The task is to find the biaxial strain in the (11-20) plane giving LaCuO2 (R-3m) a minimum direct gap of 4.042 eV, to within 0.010 eV. Runs are done with HSE06 in the unnamed code. The available settings are limited to -3, -1.5, 0, +1.5 and +3 %.

Starting at 0 % gives 3.969 eV. The value is too low. With one run the direction is unknown, so we try +3 %, which gives 4.042 eV. That lies within tolerance of the target of 4.042 eV. The search ends after two runs.